At which biaxial strain in the (010) plane does the volume per atom of OsB2 (Pmmn) reach 8.851 Å³, within 0.020 Å³? We answer this with MACE-MPA-0 calculations in MACE 0.3.16. Only the settings -1.2, 0, +1.2 and +2.4 % are available for runs.

The first run, at 0 %, gives 8.975 Å³.

So far the result is too high. We know that stretching a crystal usually gives it more volume. This points to −1.2 % as the next setting, which gives 8.853 Å³. The value is close enough to the target, so the search ends after two runs.